The aim is to find the biaxial strain in the (001) plane that gives MgSiO3 (C2/c) a strain normal to the plane of 1.158 %, within 0.200 %. This is worked out with a series of calculations using r2SCAN in VASP. The choice is limited to the settings that can actually be calculated, namely -3, -1.5, +1.5 and +3 %.

A first calculation at -3 % yields 2.337 %. Physics gives a clear hint here, since a crystal that is stretched in a plane usually gets thinner across it. As the value so far is too high, the next step is -1.5 %, which yields 1.146 %. With this result inside the tolerance, the search is complete after two runs.